The Debye temperature of crystals that contain silicon: a screening for a specified value

From a set of 15 crystals that contain silicon, a crystal with a Debye temperature of 387.10 K, within 20.00 K, is to be found. For this, MACE-MPA-0 calculations in MACE are carried out on one candidate after another.

Values of the volume per atom from earlier calculations are available for all candidates and are collected below.

| candidate | volume per atom (Å³) |
|---|---|
| SiGe2SnO8 (Pm) | 9.97 |
| NiPdSi (P3m1) | 13.49 |
| ZrTaSi2 (P4/mmm) | 17.93 |
| CoIr5Si2Ge (Pm) | 13.73 |
| Nb2CrSi6 (C222) | 13.85 |
| MnCoIrSi (F-43m) | 12.50 |
| TiSi2GeO8 (P-1) | 9.03 |
| Co2PtRu2Si10 (R3m) | 14.52 |
| Al7Si7Ge2 (P3m1) | 22.94 |
| GaFe2Si (P-6m2) | 14.01 |
| ZrCo6Si6 (P6/mmm) | 12.05 |
| Cs2NaLiSiO4 (P1) | 18.16 |
| HfTiTaSi6 (P2) | 14.87 |
| Hf3Si2Ge2SnO16 (Pmm2) | 10.67 |
| SiSn3O8 (C2) | 13.41 |

Earlier results for crystals that contain silicon show that those with a larger volume per atom mostly have a lower Debye temperature. This guides the choice of candidates.

The first candidate is Hf3Si2Ge2SnO16, with a calculated Debye temperature of 594.39 K. To bring the result down, a candidate with a larger volume per atom is needed. The next calculation is for GaFe2Si, with a volume per atom of 14.01 Å³, and gives 478.94 K. A straight line through the last two results puts the target at a volume per atom of about 16.67 Å³. Of the remaining candidates, ZrTaSi2 comes closest (17.93 Å³), and it gives 397.27 K. With this result inside the tolerance, the search identifies this crystal as the one sought.